Here the strain along [0001] under uniaxial stress is varied until the uniaxial stress of GaBP2 (P3m1) lies within 0.50 GPa of 4.85 GPa. Every run uses revPBE and the program GPAW 26.7.0. We are restricted to the settings -2, -1, +1 and +2 %, since runs are possible at these and at no others.

The first run, at +1 %, gives 2.64 GPa. As the current value is too low and more stretching needs more tensile stress, the search moves to +2 %. This gives 5.14 GPa. We are within the tolerance, so the search is complete.